## Searching sheets that contain nitrogen for a target electron affinity

Which of 10 sheets that contain nitrogen has an electron affinity of 3.4 eV, within 0.1 eV? The electron affinity is calculated with rev-vdW-DF2 in Quantum ESPRESSO 7.5, one candidate at a time.

For each candidate, the band gap is already known from earlier calculations and is given below.

| candidate | form | band gap (eV) |
|---|---|---|
| Ge2NCl | 2 layers | 0.96 |
| B3P2N | single layer | 0.92 |
| ZrNCl | 2 layers | 1.82 |
| Ge2IN | single layer | 0.88 |
| AsN | single layer | 1.86 |
| AlPN2 | 2 layers | 1.51 |
| LiH2NO3 | single layer | 2.54 |
| SnH4N2F2 | single layer | 3.46 |
| MoSiH4N2 | 2 layers | 1.73 |
| InB2N3 | single layer | 3.01 |

Since earlier results for sheets that contain nitrogen show that those with a larger band gap mostly have a smaller electron affinity, the band gap of each candidate offered a guide to where its electron affinity would lie.

For the first candidate, ZrNCl, the calculated electron affinity is 5.0 eV.

The result lies above the target. The next candidate therefore has a larger band gap: SnH4N2F2, at 3.46 eV, which gives 2.8 eV.

A straight line through the last two results puts the target at a band gap of about 3.01 eV. Of the candidates left, InB2N3 comes nearest (3.01 eV), and it gives 2.4 eV.

With InB2N3, the result moved in the wrong direction, so the band gap does not fully determine the outcome. The search continues from here. With the value too low, a candidate with a smaller band gap follows. AsN, whose band gap is 1.86 eV, gives 3.4 eV.

This is the crystal sought, since its result meets the target of 3.4 eV.